The aim is to find, among 10 crystals that contain zinc, one with an effective hole mass of 1.62 mₑ to within 0.01 mₑ. Candidates are calculated one after another using PBE in GPAW with local orbitals.

Each candidate's band gap, from earlier calculations, appears in the table below.

```
candidate,band gap (eV)
Zn2Cd2SeS3 (Fmm2),1.14
Zn2TeSe (P3m1),0.48
MgZnCd2Te3Se (Pmm2),0.86
Zn2CdHgS4 (P3m1),0.66
Zn4Te3Se (P3m1),0.63
Zn4TeSeS2 (Pm),0.88
MgZn5Cd2Se8 (P3m1),0.87
Zn2Cd2Te3Se (Pmm2),0.63
Zn2TeS (P-4m2),0.94
ZnSiO3 (Ibam),3.39
```

Previous results show a trend within crystals that contain zinc: a larger band gap mostly goes with a larger effective hole mass. The search uses this to choose.

1. As a starting point, Zn2TeSe is calculated, giving an effective hole mass of 0.20 mₑ.
2. Too low a result leads to ZnSiO3, a candidate with a larger band gap (3.39 eV). The calculation gives 1.62 mₑ.

In total two runs were needed to find the crystal that was looked for.